Using LDA in CP2K, we calculate the effective hole mass of Mo4Te7Se (P3m1) at several values of the strain along [1-100] under uniaxial stress until it reaches 1.22 mₑ, within 0.01 mₑ. Here the available settings are -1, -0.5, 0 and +0.5 %, and results exist for no others.

A first calculation at -1 % yields 1.30 mₑ.
We started at one end of the available settings, and the value there is too high. Only the settings on the opposite side can help, so the next run uses 0 % and yields 1.22 mₑ.
The result agrees with 1.22 mₑ to within the tolerance, and no further runs are needed.